The question is at which pressure the mean nearest-neighbour distance of MgO (rock salt) reaches 2.0842 Å, within 0.0020 Å. Calculations with PET-OMAD-S in UPET answer it. Runs are available only at 0, 3, 6 and 9 GPa.

At 0 GPa, the first run gives 2.1092 Å. The last result was too high. The next setting was chosen on the side indicated by a known effect. That effect is that pressure usually brings the atoms closer together. With 6 GPa, the value is 2.0850 Å. The search finished after two runs. The last result is within the tolerance.